## Search over pressure for a chosen lattice parameter c of SnPb2Se3 (I4/mmm)

This search sought the pressure giving SnPb2Se3 (I4/mmm) a lattice parameter c of 18.05 Å, within 0.02 Å. All runs used PBEsol with VASP 6.6.1. Runs were possible only at 0, 1, 2 and 4 GPa.

At 0 GPa, the first run gave 18.15 Å. The value so far was too high. Since pressure usually shortens the lattice parameters, the next run used 1 GPa, which gave 18.05 Å. This was close enough to 18.05 Å to end the search. In total it took two runs.